# Target ionisation energy among films that contain barium

The aim is to find a crystal among 13 films that contain barium whose ionisation energy is 6.88 eV, accurate to 0.10 eV. Candidates are run one at a time with PBEsol in GPAW.

The band gap of each candidate is already known from earlier calculations and is listed below.

| candidate | crystal structure | film | band gap (eV) |
|---|---|---|---|
| BaCaZr2O6(100) | Imm2 | 8.8 Å | 3.5 |
| BaAgAs(11-20) | P6_3/mmc | 4.6 Å | 0.8 |
| BaMoS4(001) | I4_1/a | 12.2 Å | 1.1 |
| Ba2HF3(11-20) | R3m | 6.6 Å | 3.1 |
| BaCu2S2(100) | I4/mmm | 3.9 Å | 0.4 |
| BaHfTe3(100) | Pnma | 12.0 Å | 0.6 |
| BaCd2Sb2(10-11) | P-3m1 | 3.7 Å | 0.7 |
| BaZn2As2(101) | – | 12 Å, As at the surface | 0.3 |
| BaTe(110) | rock salt | 14.7 Å | 1.3 |
| BaSrCl4(101) | P4/mmm | 4.1 Å | 5.0 |
| BaCa2F6(10-10) | P-3m1 | 3.5 Å | 5.9 |
| Ba3Cl5F(10-10) | – | 14 Å, F at the surface | 4.8 |
| BaHfAg2O4(010) | C2/m | 6.8 Å | 2.2 |

Earlier results for films that contain barium show that those with a larger band gap mostly have a higher ionisation energy, which guides the choice.

1. We start with BaCu2S2(100), which gives 2.25 eV.
2. This is below the target, so we move to a crystal with a larger band gap, namely BaCa2F6(10-10) (5.9 eV), which gives 7.88 eV.
3. The last two results, taken on a straight line, reach the target at a band gap of approximately 4.9 eV. The candidate closest to this value is BaSrCl4(101) (5.0 eV), for which the result is 7.02 eV.
4. The linear estimate from the last two results is a band gap of about 4.9 eV. The closest remaining candidate is Ba3Cl5F(10-10), at 4.8 eV, which gives 6.84 eV.

This is the crystal in question, found after four runs.